### Search over pressure for a chosen minimum direct gap of HfSn3O8 (P-4m2)

This search determined the pressure at which the minimum direct gap of HfSn3O8 (P-4m2) equalled 3.3 eV within 0.1 eV, using HSE06@PBE in GPAW. The geometries used here came from an earlier relaxation with PBE. Calculations could be carried out only at 0, 4, 8 and 16 GPa.

Starting at 0 GPa, the calculation returned 2.7 eV. At the outermost setting, the first run had returned a value below the target. The search continued on the one remaining side with 4 GPa, which gave 2.9 eV. The direction was right but the step too short, and a run further on, at 16 GPa, followed, giving 3.3 eV. This lay within the tolerance, and no further settings were tried.